The minimum direct gap of In2SiGeO7 (Cm) is to be brought to 2.63 eV, within 0.01 eV, by choosing the strain along [100] under uniaxial stress. Calculations use PBEsol in VASP. Only the settings -3, -2, -1 and 0 % are available for calculation.

The search starts at 0 %, which gives 2.47 eV. At the starting setting, which lies at one end of the range, the value came out too low. All remaining candidates lie on one side of this setting. Of these, -1 % was run next. Its result is 2.52 eV. Drawing a straight line through the last two runs gives about -3.2 %. At -3 %, the nearest available setting, the result is 2.63 eV. The deviation from 2.63 eV is within the tolerance. In total, the search took three runs.